The aim is to find the share of N replaced by As at which the lattice parameter a of InN (wurtzite) comes to 4.206 Å, within 0.040 Å, using MACE-MPA-0 calculations in MACE. The accessible settings are limited to 0, 33.3, 66.7, 83.3 and 100 %, and no intermediate values can be run.

Starting at 0 %, the result is 3.592 Å. With the first run at the end of the available range and its result too low, all remaining candidates lie on one side. 66.7 % is tried next and gives 4.093 Å. A straight line through the last two runs reaches the target at about 82 %. The nearest available setting is 83.3 %, which gives 4.224 Å. Here the result falls within the tolerance, which concludes the search.